A mean nearest-neighbour distance of 2.593 Å, to within 0.020 Å, is sought among 12 crystals that contain cobalt. One candidate at a time is calculated with PBEsol in VASP 6.6.1. The mean atomic mass of each candidate is already known and is listed below.

```
candidate	mean atomic mass (u)
Al2CoCu3 (R-3m)	50.6
Co2RhIr (R-3m)	103.2
TiTaCo9W (P4mm)	78.6
CoNiPd2Si4 (P4mm)	55.4
Ta3NbCo8 (P3m1)	92.3
Ba2CoCuO6 (P-3m1)	49.3
Al4CoNi2Rh (Imma)	48.4
Rb3CoF6 (I4/mmm)	42.9
CoMo3 (Immm)	86.7
Li3VCo2O6 (C2/m)	23.8
CoCuAgPd (P3m1)	84.2
Nb6CoRh (Pm-3)	89.9
```

Among crystals that contain cobalt, those with a higher mean atomic mass have mostly been found to have a larger mean nearest-neighbour distance as well. The choice is guided accordingly. For TiTaCo9W, the first candidate, a mean nearest-neighbour distance of 2.488 Å is calculated. Since the result is too low, a higher mean atomic mass is required. The candidate Nb6CoRh (89.9 u) gives 2.591 Å. The search is ended here, since this crystal is the one sought. It was found after two runs.